The task is to determine at which biaxial strain in the (0001) plane the density of Si3Ge2C (P3m1) comes to 3.73 g/cm³ within 0.01 g/cm³. Each run is a PET-OMat-S calculation in UPET 0.3.1. Only the settings 0, +0.75, +1.5 and +2.25 % are open to calculation, so the search proceeds over this list alone.

We begin at 0 % and obtain 3.77 g/cm³.

At this stage the value is too high. It is known that stretching a crystal usually lowers its density, and so the setting +0.75 % should bring the value closer to the target. The run gives 3.72 g/cm³. So +0.75 % is the answer, with a value of 3.72 g/cm³, reached after two runs.